**Selecting one of the crystals that contain hafnium by its volume per atom**

Which of 12 crystals that contain hafnium has a volume per atom of 20.7 Å³, within 0.6 Å³? The volume per atom is calculated for one candidate at a time with PBE in VASP. For all candidates the mean atomic mass is known in advance.

```
candidate          mean atomic mass (u)
BaHfO2 (R3m)                      86.95
ZrHf2TiSe8 (C222)                 93.99
HfSn3O8 (R-3)                     55.22
HfSnTe2Se2 (C2)                  118.39
HfWO5 (Pmn2_1)                    63.19
Hf3MoN2 (Cc)                     109.91
ScHf2TaO8 (I-4)                   59.24
HfTaGe2O8 (C222)                  52.72
Zr2HfAl (Heusler)                 96.98
HfPbO3 (Pnma)                     86.74
HfVN2 (P-6m2)                     64.36
Sr2ZrHfO6 (P4mm)                  54.09
```

The candidates are crystals that contain hafnium. In earlier results for such crystals, a higher mean atomic mass mostly went with a larger volume per atom. This rule guides the search.

The first candidate is HfVN2. Its volume per atom comes out at 10.2 Å³. That is too low. The next candidate has a higher mean atomic mass. It is ZrHf2TiSe8, at 93.99 u, and it gives 26.1 Å³. Joining the last two results with a straight line gives a target mean atomic mass of about 83.93 u. Next is HfPbO3, the closest left at 86.74 u. It gives 14.1 Å³. A straight line through the last two results reaches the target at a mean atomic mass near 90.73 u. The closest candidate still left is BaHfO2 (86.95 u), which gives 20.5 Å³. Its value meets the target of 20.7 Å³. This is the crystal that was looked for.